This search seeks the share of Mg replaced by Ti for which the density of MgB2 (P6/mmm) equals 2.663 g/cm³ within 0.100 g/cm³. All runs are PBEsol calculations in VASP. Only the settings 0, 25, 50, 75 and 100 % are available for calculation.

Starting at 50 %, the result is 3.615 g/cm³. The value lies too high. To find which way to go, the next run is at 25 %, and it gives 3.145 g/cm³.

The last step went the right way but not far enough. The next run, further on at 0 %, gives 2.685 g/cm³. This result matches the target of 2.663 g/cm³ within the tolerance. The search ends here, after three runs.